The biaxial strain in the (001) plane is sought at which GeSe (Pnma) has a strain normal to the plane of −2.041 % within 0.400 %. Each run is an r2SCAN+rVV10 calculation in VASP 6.6.1. Calculations are available only at -3, -1.5, +1.5 and +3 %.

First run: −1.5 %, with 1.886 %.

The current value is too high. It is known that a crystal that is stretched in a plane usually gets thinner across it, so the search moves to +3 % and obtains −3.594 %.

A linear estimate from the last two runs puts the target near +1.7 %. The closest setting available is +1.5 %, which gives −1.783 %.

The result is within the tolerance, so the search stops here, after three runs.

The runs are given below in the sequence in which they were performed.

| strain (%) | normal strain (%) |
|---|---|
| −1.5 | 1.886 |
| 3 | −3.594 |
| 1.5 | −1.783 |